**Picking a crystal by electron affinity from films with (10-10) faces**

I look among 10 films with (10-10) faces for one with an electron affinity of 4.50 eV, to within 0.03 eV. Each candidate is calculated in turn with PBE+D3(BJ) in GPAW 26.7.0. I did not relax the structures with the method used for these numbers. They were relaxed with PBEsol first. The band gap of every candidate is known from earlier calculations. I list them here.

```
candidate        crystal structure                     film  band gap (eV)
CdSe(10-10)                      –  15 Å, Se at the surface          1.109
Mg4CdO5(10-10)                   –  14 Å, Cd at the surface          1.528
GaP(10-10)                wurtzite                   13.3 Å          1.390
ZnTe(10-10)                 P6_422                   13.5 Å          0.814
MgO(10-10)                       –  14 Å, Mg at the surface          2.940
BP(10-10)                 wurtzite                    8.3 Å          0.678
LiGaS2(10-10)                P-3m1                   18.3 Å          1.435
Cd4TeSe3(10-10)                  –  15 Å, Te at the surface          0.689
HgTe(10-10)                 P3_121                   14.3 Å          0.348
CdTe(10-10)               wurtzite                   15.9 Å          1.183
```

Among films with (10-10) faces, a larger band gap has mostly gone with a smaller electron affinity in earlier results, so I let the band gap guide my choice.

Run 1 is CdTe(10-10), giving 4.05 eV.

The result is too low. Next is Cd4TeSe3(10-10), with a band gap of 0.689 eV, which is smaller. It gives 4.35 eV.

Linear estimate: a band gap of about 0.442 eV. Among the remaining crystals HgTe(10-10) comes closest at 0.348 eV. It gives 4.49 eV.

This crystal meets the target of 4.50 eV, and the search is over.